**How the biaxial strain in the (001) plane changes the mean nearest-neighbour distance of TiSi2C3 (I-4m2)**

In this example we search for a value of the biaxial strain in the (001) plane. At that value, the mean nearest-neighbour distance of TiSi2C3 (I-4m2) should be 1.918 Å, give or take 0.001 Å. We use LDA in GPAW for every run. Keep in mind that only a few settings are available. They are -2, -1, 0, +1 and +2 %.

The first run is at 0 %. It gives 1.903 Å. The current value is too low. Here the physics helps, since stretching a crystal usually moves its atoms apart. The next setting is therefore +1 %. It gives 1.911 Å. Let us use a straight line through the last two results. It suggests about +1.9 %. The closest setting we can run is +2 %. The result there is 1.918 Å. We have hit the target within the tolerance. The search is over.